## Finding the biaxial strain in the (001) plane at which InSnTe2 (P4/mmm) attains a target density

I searched for the biaxial strain in the (001) plane at which the calculated density of InSnTe2 (P4/mmm) equals 6.371 g/cm³ within 0.010 g/cm³. All runs used MACE-MPA-0 in MACE. I could run the calculations only at the following settings: -1, -0.5, 0, +0.5 and +1 %.

The starting point was 0 %, where the value came out as 6.329 g/cm³. The last result was too low, and because stretching a crystal usually lowers its density, the following run used −1 %. It returned 6.429 g/cm³. A linear estimate from the last two results puts the target near −0.42 %. I used the closest available setting, −0.5 %, which gave 6.378 g/cm³. With this value inside the tolerance, I ended the search, having made three runs.

The runs described above are listed below in the order in which I carried them out.

\begin{tabular}{lr}
\hline
strain (\%) & density (g/cm³) \\
\hline
0 & 6.329 \\
-1 & 6.429 \\
-0.5 & 6.378 \\
\hline
\end{tabular}